## Finding the biaxial strain in the (0001) plane that gives LiI (wurtzite) a chosen birefringence

For LiI (wurtzite), we search for the biaxial strain in the (0001) plane that brings the birefringence to 0.006 within 0.001. Each run is a PBEsol calculation in Quantum ESPRESSO 7.5. We can run the calculation at -2.25, -1.5, -0.75 and 0 %, and at no other setting.

The first run, at 0 %, gives 0.014.

Because the first run already sat at the end of the range and came out too high, every remaining setting lies on one side of it. We therefore continued with -1.5 % and obtained 0.005.

This meets the target of 0.006 within the tolerance, so no further runs are needed.

For reference, interpolating between runs gives about -1.333 % as the setting for exactly 0.006.